Search over biaxial strain in the (111) plane for a chosen strain normal to the plane of MgO (rock salt)

For MgO (rock salt), the biaxial strain in the (111) plane is varied until the strain normal to the plane reaches 0.6 % within 0.1 %. All runs use RPBE in SIESTA. Runs are available only at the following settings: -2.4, -1.2, +1.2 and +2.4 %.

The search starts at +1.2 %, where the result is -0.3 %. The current value is too low. Since a crystal that is stretched in a plane usually gets thinner across it, the next run uses -1.2 %, which gives 0.3 %. The last two runs define a straight line that meets the target at about -2.4 %. The nearest possible setting, -2.4 %, yields 0.6 %. This is within the tolerance of the target, and the search ends after three runs.

Each run mentioned so far is listed below, ordered by the time it was made.

```
strain (%)	normal strain (%)
1.2	-0.3
-1.2	0.3
-2.4	0.6
```